Picking a crystal by its substitution energy from bismuth-doped crystals that contain carbon

Here the search runs over crystals, not settings: 10 bismuth-doped crystals that contain carbon, each calculated in turn with PBEsol in GPAW, until one has a substitution energy of 1.457 eV within 0.200 eV. Here is the distance to the site's neighbours of each candidate, as found in earlier calculations.

| candidate | crystal structure | defect | mean distance to neighbours (Å) |
|---|---|---|---|
| Si5Ge2C3 | Cm | Bi-doped, cell of 30 atoms | 2.3281 |
| TiSiC2 | P3m1 | Bi-doped, cell of 36 atoms | 2.2203 |
| Si2Ge3C | P3m1 | Bi-doped, cell of 24 atoms | 2.6213 |
| Si6SnC | R3m | Bi-doped, cell of 32 atoms | 2.5507 |
| TaNbW2C4 | P3m1 | Bi-doped, cell of 32 atoms | 2.4061 |
| Si3Ge2SnC2 | P3m1 | Bi-doped, cell of 32 atoms | 2.5527 |
| Si3Sn2C5 | R3m | Bi-doped, cell of 30 atoms | 2.3003 |
| SnC | zinc blende | Bi-doped, cell of 32 atoms | 2.3117 |
| TaNbC2 | P-6m2 | Bi-doped, cell of 32 atoms | 2.3150 |
| SnGeSiC | P3m1 | Bi-doped, cell of 36 atoms | 2.4596 |

We can use a trend from earlier results: in bismuth-doped crystals that contain carbon, a larger distance to the site's neighbours usually comes with a lower substitution energy.

Starting with Bi-doped Si3Ge2SnC2, we get a substitution energy of 0.461 eV. The result is below the target, so we move to a smaller distance to the site's neighbours. The crystal Bi-doped SnGeSiC, at 2.4596 Å, gives 1.340 eV. So this is the crystal we wanted, found after two runs.